### The pressure at which NbAlO4 (P-4m2) reaches a desired band gap

We look for the pressure that brings the band gap of NbAlO4 (P-4m2) to 2.30 eV, within 0.01 eV, using PBE calculations in Quantum ESPRESSO. Only the settings 0, 5, 10 and 20 GPa are available for calculation.

A first calculation at 0 GPa yields 2.20 eV. The search starts at an extreme setting, and the value there is too low. That leaves only one direction to go. Setting 10 GPa comes next and yields 2.30 eV. That meets the target of 2.30 eV within the tolerance, so no further runs are needed.